Tuning the volume per atom of HgSe (zinc blende) by varying the biaxial strain in the (001) plane

The task is to find the biaxial strain in the (001) plane at which HgSe (zinc blende) has a volume per atom of 29.031 Å³, within 0.020 Å³. For this, calculations are made with PBEsol in the unnamed plane-wave code. It should be kept in mind that runs are possible at 0, +1.5, +3 and +4.5 % and at no other settings.

To begin with, a calculation is made at +3 %. It gives 29.168 Å³. A value that is too high has been obtained. As stretching a crystal usually gives it more volume, the next run is made at +1.5 %. This run yields 29.020 Å³. The result is close enough to the target, 29.031 Å³, and no further runs are needed. In total, two runs were made.